Selecting a crystal by band gap from a set of crystals of space group R3m

Which of 10 crystals of space group R3m has a band gap of 3.207 eV, to within 0.100 eV? We calculate the band gap for one candidate at a time, using mBJ in VASP 6.6.1. The calculations were done on structures relaxed beforehand with a separate method, PBE.

The mean atomic mass is already known for every candidate and is listed in the table below.

\begin{tabular}{lr}
\hline
candidate & mean atomic mass (u) \\
\hline
Si6GeC7 & 23 \\
HfTiPb2O6 & 74 \\
Fe3PO7 & 28 \\
Zn5Te3Se2 & 87 \\
Mg2Hg3SeS4 & 86 \\
InBAsP & 58 \\
Ge2SiN4 & 33 \\
ScAlGa2N4 & 33 \\
Al2O3 & 20 \\
CdPbTeSe & 132 \\
\hline
\end{tabular}

Earlier results for crystals of space group R3m show that mean atomic mass and band gap mostly move in opposite directions, so that a higher mean atomic mass tends to go with a smaller value of band gap. We use this to guide the choice among the candidates.

We start with CdPbTeSe, for which the calculation gives 0.718 eV.

We are below the target and therefore move to a lower mean atomic mass. For HfTiPb2O6, at 74 u, we find 3.273 eV.

The result meets the condition, so this is the crystal sought, found after two runs.